**Search over biaxial strain in the (010) plane for a target volume per atom of CrAg6GeS8 (Pm)**

We search for the biaxial strain in the (010) plane that brings the volume per atom of CrAg6GeS8 (Pm) to 21.329 Å³ ± 0.020 Å³, using PBEsol in the unnamed code. Only -2, -1, 0, +1 and +2 % can be used as settings for the runs.

Starting from −2 % gives 20.855 Å³. Because stretching a crystal usually gives it more volume, a value that is too low points to 0 % as the next setting. That run gives 21.116 Å³. By a linear estimate, the target lies at about +1.6 %. The next run uses +2 %, the nearest available, and gives 21.343 Å³. With the result this close to 21.329 Å³, within the tolerance, no further runs are needed. The search took three runs.